Finding the strain along [11-20] under uniaxial stress that gives Ga3In5Se8 (P3m1) a chosen volume per atom

At which strain along [11-20] under uniaxial stress does the volume per atom of Ga3In5Se8 (P3m1) reach 27.662 Å³, to within 0.020 Å³? Calculations with r2SCAN+D3(BJ) in VASP answer the question. The available runs cover -1, 0, +1 and +2 % and nothing in between.

The search opens at +1 %, where the result is 27.798 Å³.
So far the result is too high, and stretching a crystal usually gives it more volume. That points the search toward -1 %, where the value becomes 27.521 Å³.
A linear estimate based on the last two runs lands at about 0.0 %, so the next run uses 0 %, the nearest available setting. It gives 27.667 Å³.
The value meets the target of 27.662 Å³ within the tolerance. The search is complete after three runs.